The task is to find, among 9 films that contain chlorine, a crystal with an ionisation energy of 4.89 eV, to within 0.07 eV. Each candidate is calculated separately with PBEsol in VASP 6.6.1. We start from values found in earlier calculations. The following table gives the band gap for each candidate.

| candidate | crystal structure | film | band gap (eV) |
|---|---|---|---|
| BaCl2(001) | Pnma | 14.0 Å | 5.1 |
| PbHCl(11-20) | P6_3/mmc | 3.9 Å | 1.1 |
| K2Na3Cl5(001) | – | 14 Å, K at the surface | 4.7 |
| InCl(001) | – | 9 Å, In at the surface | 1.7 |
| Sb2PClO(100) | P4/nmm | 3.9 Å | 0.7 |
| CuCl(110) | zinc blende | 5.6 Å | 1.5 |
| CsHClF(010) | Ima2 | 6.9 Å | 5.1 |
| KClO3(010) | – | 11 Å, O at the surface | 5.1 |
| Zn6As3BrCl2(10-10) | P31m | 6.2 Å | 1.4 |

For films that contain chlorine, earlier results suggest a pattern. Where the band gap is larger, the ionisation energy is mostly higher as well. We let this guide the search. We start the search with Zn6As3BrCl2(10-10) and obtain 5.40 eV. The value is above the target. We therefore choose Sb2PClO(100), which has a smaller band gap of 0.7 eV, and obtain 4.95 eV. That is close enough to 4.89 eV, and the search ends with this crystal.